### Reaching a set volume per atom in MgZn2S3 (P3m1) by changing the biaxial strain in the (0001) plane

The question is at which biaxial strain in the (0001) plane the volume per atom of MgZn2S3 (P3m1) reaches 20.465 Å³, within 0.040 Å³. We answer it with PET-OMAD-S+D3(BJ) calculations in UPET. Any run has to use one of 0, +1, +2 and +3 %. Settings in between are not available.

The first calculation is at 0 %, and it gives 19.695 Å³.

The current value is too low, and stretching a crystal usually gives it more volume. So the next run uses +2 %. The result is 20.193 Å³.

Drawing a line through the last two points puts the target near +3.1 %. We take +3 %, the closest option, and get 20.444 Å³.

That lands within the tolerance around the target 20.465 Å³, and we stop.